## Searching crystals of three elements for a wanted maximum lasting d-shell moment

We search 13 crystals of three elements for a maximum lasting d-shell moment of 0.15 μB, within 0.01 μB. Each candidate needs its own calculation. These use PBEsol+DMFT in w2dynamics 1.1.5 on the bands of Quantum ESPRESSO 7.5. The atomic positions and cells had already been relaxed with r2SCAN. The calculations assume a paramagnet at 600 K.

Previous calculations provide the maximum instantaneous d-shell moment for all candidates. They are listed in the following table.

| candidate | max. instantaneous moment of a d shell (μB) |
|---|---|
| V2AlC (R-3m) | 1.80 |
| AlGa2Co2 (P-3m1) | 1.36 |
| V6SiSn (Pm-3) | 1.91 |
| ZrNbN2 (P-6m2) | 1.57 |
| MnFe2Pt5 (I4/mmm) | 4.13 |
| TiTa3C4 (Pm-3m) | 1.50 |
| Ti2WSi6 (C222) | 1.64 |
| NiWS4 (P2/c) | 0.99 |
| Ni2Si3Ge (Pn-3m) | 0.97 |
| Ti2TaSi2 (P4/mbm) | 1.62 |
| SrNbO3 (R-3c) | 1.50 |
| Al2Ni5Pt (I4/mmm) | 1.01 |
| RhIrMo6 (Pm-3) | 1.77 |

Earlier results for crystals of three elements show a trend. Those with a larger maximum instantaneous d-shell moment mostly have a larger maximum lasting d-shell moment. We use this to choose the next candidate.

1. First comes MnFe2Pt5. The calculated maximum lasting d-shell moment is 4.03 μB.
2. We are above the target. Next is AlGa2Co2, with a smaller maximum instantaneous d-shell moment of 1.36 μB. Its result is 0.20 μB.
3. The last result is too high. We therefore try Al2Ni5Pt, whose maximum instantaneous d-shell moment of 1.01 μB is smaller. This gives 0.18 μB.
4. This is too high. So we pick a crystal with a smaller maximum instantaneous d-shell moment: NiWS4, with 0.99 μB. It gives 0.14 μB.

This is the crystal we were looking for. The search stops here.